The task is to find, among 11 crystals that contain zirconium, a crystal with an entropy at 298 K of 20.7 J/(K·mol of atoms) within 0.6 J/(K·mol of atoms). We use PET-OMAD-S in UPET and treat the candidates one by one. The table below gives the known mean atomic mass of each candidate.

```
candidate              mean atomic mass (u)
ZrNiSn (half-Heusler)                 89.54
ZrAl3 (Cu3Au type)                    43.04
ZrHfN2 (P4/mmm)                       74.43
ZrAu2 (I4/mmm)                       161.72
ZrCo2Si2 (I4/mmm)                     53.05
Zr3TiC4 (Pm-3m)                       46.20
ZrTi3N4 (Pm-3m)                       36.36
ZrHf3N4 (Pm-3m)                       85.34
Zr2CN (P4/mmm)                        52.12
ZrHfN2 (P-6m2)                        74.43
Zr2TiN3 (I4/mmm)                      45.39
```

Earlier calculations on crystals that contain zirconium reveal a trend: the crystals with a higher mean atomic mass mostly show a higher entropy at 298 K as well. The search follows this trend.

The first candidate is Zr2CN, and its entropy at 298 K comes out as 17.5 J/(K·mol of atoms). This result is too low, so we turn to a crystal with a higher mean atomic mass: ZrHfN2 (P4/mmm), whose mean atomic mass is 74.43 u. It gives 20.7 J/(K·mol of atoms). With this crystal the search reaches its goal. It takes two runs in all.